Among 12 crystals that contain antimony, which has an effective hole mass of 1.27 mₑ? We accept a deviation of 0.08 mₑ. The effective hole mass comes from WC calculations in FLEUR, one candidate at a time. The structures were relaxed beforehand with PBE.

Each candidate's band gap, taken from earlier calculations:

```
candidate           band gap (eV)
Al4Sb3As (P-43m)             0.67
Pb2SbCl (P3m1)               0.41
BaNbSbO6 (P312)              2.38
Pb2SbBr (P3m1)               0.38
Al4SbAs3 (P-43m)             0.65
ScSbO4 (Cmmm)                1.38
K2CuSb (Cmcm)                1.08
Sr4Sb2O (I4/mmm)             0.97
K2AgSb (Cmcm)                1.13
ScBiSb2Te4Se2 (Pm)           0.72
Li2TaSbO6 (R-3)              2.88
Al2SbP (R3m)                 0.31
```

A guide for crystals that contain antimony: when the band gap is larger, the effective hole mass is mostly larger. Earlier results show this. Starting with Pb2SbCl, we obtain 1.09 mₑ. The result falls short of the target, so a larger band gap is needed. Al4SbAs3 has 0.65 eV and gives 0.18 mₑ. Al4SbAs3 breaks the rule, since its result moved away from the target. The band gap alone does not decide. We continue. Since the value is too low, the next candidate has a larger band gap. That is ScSbO4, with 1.38 eV. Its result is 1.62 mₑ. A straight line through the last two results puts the target at a band gap of about 1.20 eV. The closest remaining candidate is K2AgSb, at 1.13 eV. It gives 1.30 mₑ. This crystal fits. No further candidate is needed.